# A screen of crystals of space group P4/nmm by volume per atom

Among 11 crystals of space group P4/nmm, the question is which has a volume per atom of 10.98 Å³, within 0.20 Å³. To answer it, candidates are calculated in turn with PBE+U in VASP 6.6.1.

Each candidate's mean atomic mass is known from the start and appears in the following table.

| candidate | mean atomic mass (u) |
|---|---|
| CrCu2GeO5 | 37 |
| EuZn2Sn2 | 104 |
| LiCo2SbO4 | 39 |
| Ca2CrO3F | 28 |
| Sr2VO3F | 42 |
| GdMnAgO4 | 55 |
| Ba2VO3F | 56 |
| LiScNi2O4 | 29 |
| Ca2VO3F | 28 |
| LaCrAgO4 | 52 |
| MnTl2SiO5 | 64 |

Earlier data on crystals of space group P4/nmm show a tendency that helps here. Those with a higher mean atomic mass mostly also have a larger volume per atom, and the next candidate is chosen accordingly.

1. First calculated is CrCu2GeO5, and the result is 11.35 Å³.
2. That is too high, so the next candidate has a lower mean atomic mass: LiScNi2O4, with 29 u. It gives 10.84 Å³.

This crystal is the one that was looked for, so the search ends here.